Using the unnamed code with PBEsol, runs for Sr2NbAlO6 (P4/mmm) at different values of share of Sr replaced by Ba are made until the volume per atom comes within 0.04 Å³ of 12.30 Å³. Of all possible settings, only 0, 25, 50, 75 and 100 % can be used in a run.

At 100 %, the first calculation returns 12.68 Å³. With the starting run at the edge of the range and its value too high, all remaining candidates lie on one side. Result for 50 %: 12.32 Å³. This meets the tolerance. Search finished.